The question is which of 8 crystals that contain zinc has an elastic constant C33 of 230.07 GPa. A tolerance of 8.00 GPa is allowed. Each candidate is calculated one at a time with SevenNet-0 in SevenNet 0.13.0. From earlier calculations we have the following formation energies.

<table>
<tr><th>candidate</th><th>structure</th><th>formation energy (eV/atom)</th></tr>
<tr><td>HfZn2GeO6</td><td>R3</td><td>−2.0971</td></tr>
<tr><td>ZnCu2PbS4</td><td>I-42m</td><td>−0.3637</td></tr>
<tr><td>ScZnGaC2</td><td>P-4m2</td><td>0.3485</td></tr>
<tr><td>HfZn2SnO6</td><td>R3</td><td>−2.1145</td></tr>
<tr><td>Zn2Al2CdO6</td><td>R3m</td><td>−1.9872</td></tr>
<tr><td>HfZn2PbO6</td><td>R3</td><td>−1.8464</td></tr>
<tr><td>HfZnCu2S4</td><td>I-42m</td><td>−0.7744</td></tr>
<tr><td>Mg6ZnSn</td><td>P4/mmm</td><td>−0.0711</td></tr>
</table>

Earlier results for crystals that contain zinc show a pattern. Those with a higher formation energy mostly have a lower elastic constant C33. This guides the choice.

HfZn2PbO6 is calculated first. Its elastic constant C33 is 192.53 GPa.

The value falls short of the target. We pick a lower formation energy. HfZn2SnO6 has −2.1145 eV/atom and yields 232.06 GPa.

This crystal fits. The search is complete after two runs.